The aim is to find the biaxial strain in the (001) plane at which Cd2HgTe3 (C222) has a mean nearest-neighbour distance of 2.876 Å to within 0.001 Å, using PBE in VASP. We can carry out calculations at 0, +1, +2 and +3 %, and at no other settings.

The run at 0 % comes out at 2.869 Å. So far the result is too low, and stretching a crystal usually moves its atoms apart. That points to +1 %, which gives 2.876 Å. This is close enough to 2.876 Å, and the search ends after two runs.